Matching a set mean nearest-neighbour distance among crystals that contain gallium

Using PET-OMat-S in UPET, candidates from 14 crystals that contain gallium are calculated in turn to find a mean nearest-neighbour distance of 2.19 Å, within 0.02 Å.

The mean atomic mass is already known for every candidate and is listed below.

```json
[
  {"candidate": "CsGaRe2O6 (P4/mmm)", "mean atomic mass (u)": 67.1},
  {"candidate": "Ga7SbAs6 (I-4m2)", "mean atomic mass (u)": 75.7},
  {"candidate": "AlGaAg2S4 (I-4)", "mean atomic mass (u)": 55.1},
  {"candidate": "AlGa8InAs10 (P-4)", "mean atomic mass (u)": 72.4},
  {"candidate": "Ga3AlAs4 (Cc)", "mean atomic mass (u)": 67.0},
  {"candidate": "Ga2TeSe2 (P1)", "mean atomic mass (u)": 85.0},
  {"candidate": "AlGa2AsN2 (P3m1)", "mean atomic mass (u)": 44.9},
  {"candidate": "Al2GaN3 (I4/mmm)", "mean atomic mass (u)": 27.6},
  {"candidate": "Sr2GaBiO6 (Fm-3m)", "mean atomic mass (u)": 55.0},
  {"candidate": "Ga3AlAs4 (R3m)", "mean atomic mass (u)": 67.0},
  {"candidate": "VGaC2 (P3m1)", "mean atomic mass (u)": 36.2},
  {"candidate": "AlGa3P2N2 (Cmm2)", "mean atomic mass (u)": 40.8},
  {"candidate": "Sc2AlGaIn2N6 (Cm)", "mean atomic mass (u)": 41.7},
  {"candidate": "GaIn2Sb2As (Imm2)", "mean atomic mass (u)": 103.0}
]
```

Guide for the choice: in earlier results for crystals that contain gallium, mean atomic mass and mean nearest-neighbour distance mostly rise together, a higher mean atomic mass with a larger mean nearest-neighbour distance.

1. The first candidate is VGaC2. Its mean nearest-neighbour distance comes out as 1.92 Å.
2. To raise the result, the next crystal has a higher mean atomic mass: AlGaAg2S4, at 55.1 u. Its calculation gives 2.36 Å.
3. Linear estimate from the last two results: a mean atomic mass of about 47.8 u. Next is AlGa2AsN2 (44.9 u), the closest left, with 2.02 Å.
4. Following a straight line through the last two results, a mean atomic mass of about 50.0 u should fit. Sr2GaBiO6, with 55.0 u, is the nearest remaining and gives 2.18 Å.

That matches the target of 2.19 Å within the tolerance. Search done after four runs.